At what pressure does Al4Sb3As (Cmmm) reach a lattice parameter a of 6.78 Å, within 0.01 Å? I worked it out with r2SCAN calculations in VASP. For this I'm restricted to runs at 0, 2, 4 and 6 GPa.

At 0 GPa the first calculation gives 6.96 Å. The current value is too high. I went to 2 GPa because pressure usually shortens the lattice parameters, and that run returned 6.89 Å. Linearly, the last two runs point to about 5.1 GPa. I used 6 GPa, the nearest available setting, which comes out at 6.78 Å. This is close enough to 6.78 Å, so no further runs were needed.